The task was to set the pressure so that MgS (rock salt) had a static permittivity of 13.09, within 0.20. Calculations with PBE in Quantum ESPRESSO answered it. The answer had to come from runs at 0, 2.5, 5 and 10 GPa. Those were the only settings allowed.

A first run at 0 GPa came out at 16.05. The first run sat at the edge of the available settings, and its value came out too high. That left one side to search. 5 GPa came next and gave 13.14. The target was 13.09, and this result fell within the tolerance. The search ended.